We seek, among 9 crystals that contain boron, one whose longitudinal speed of sound is 8.237 km/s within 0.200 km/s, calculating the longitudinal speed of sound of one candidate at a time with MACE-MPA-0 in MACE 0.3.16. Values of volume per atom from earlier calculations are as follows.

| candidate | volume per atom (Å³) |
|---|---|
| AlIn2BSb4 (P-4m2) | 29.687 |
| MnAl2B6 (R-3m) | 8.130 |
| GaBO3 (R-3c) | 8.967 |
| TiB (rock salt) | 11.379 |
| GaB6As (C2) | 10.785 |
| Al2B4P5N (C222) | 13.049 |
| FeCo2NiB4 (Pm) | 7.796 |
| V3MnAl2B4 (Cm) | 9.951 |
| AgPbBO4 (I-4) | 14.589 |

The choice is guided by earlier results for crystals that contain boron, in which those with a larger volume per atom mostly have a lower longitudinal speed of sound.

For V3MnAl2B4, the first candidate, the longitudinal speed of sound is 9.182 km/s. Since the last result is too high, the next candidate has a larger volume per atom: Al2B4P5N, at 13.049 Å³, giving 8.409 km/s. The target is 8.237 km/s, and this crystal meets it. Total: two runs.